Which of the crystals that contain oxygen has the desired minimum direct gap

The aim of this search is to find which of 14 crystals that contain oxygen has a minimum direct gap of 3.56 eV, within 0.10 eV. The minimum direct gap is calculated with HSE06@PBE in GPAW for one candidate at a time. Structural relaxation had been carried out with r2SCAN before the properties were calculated.

Each candidate's mean atomic mass is known from the outset and is listed below.

| candidate | structure | mean atomic mass (u) |
|---|---|---|
| Na2H3CO4F | P2_1/m | 13.1 |
| LuYAl2O6 | R3 | 41.4 |
| CaSnO3 | cubic perovskite | 41.4 |
| RbCdCO3F | P-6m2 | 39.6 |
| Cs2CO3 | P6_3/mcm | 54.3 |
| SnPbO3 | Amm2 | 74.8 |
| BaGeH2O4 | I-42d | 34.5 |
| SrCaPt2O6 | P-6m2 | 61.4 |
| NaTaO3 | cubic perovskite | 50.4 |
| WSnO4 | Pnna | 61.1 |
| Lu3InO6 | Pm | 73.6 |
| LuYAl2O6 | P-3m1 | 41.4 |
| KBe2BH2O3 | R32 | 13.1 |
| Zr3HfO8 | P-4m2 | 48.3 |

For crystals that contain oxygen, it is known from earlier results that the mean atomic mass and the minimum direct gap mostly move in opposite directions: those with a higher mean atomic mass tend to have a smaller minimum direct gap. This served as a guide in choosing.

As a starting point, NaTaO3 is calculated, giving a minimum direct gap of 4.88 eV. The value exceeds the target, and the search therefore moves to a higher mean atomic mass. For SrCaPt2O6, with a mean atomic mass of 61.4 u, the result is 3.60 eV. The result agrees with the target of 3.56 eV within the tolerance, and the search among the crystals ends here.